### Control of the mean nearest-neighbour distance of NaLiBrCl (R3m) by pressure

MACE-MPA-0 calculations with MACE locate the pressure giving NaLiBrCl (R3m) a mean nearest-neighbour distance of 2.6981 Å (tolerance 0.0030 Å). Calculations are available only at 0, 0.5, 1 and 1.5 GPa.

A first calculation at 0 GPa yields 2.7513 Å. The current value is too high, and pressure usually brings the atoms closer together. The search therefore moves to 0.5 GPa, with 2.7313 Å. Linear estimation puts the target at about 1.33 GPa. The nearest setting available is 1.5 GPa, giving 2.6971 Å. This is within tolerance, and the search ends.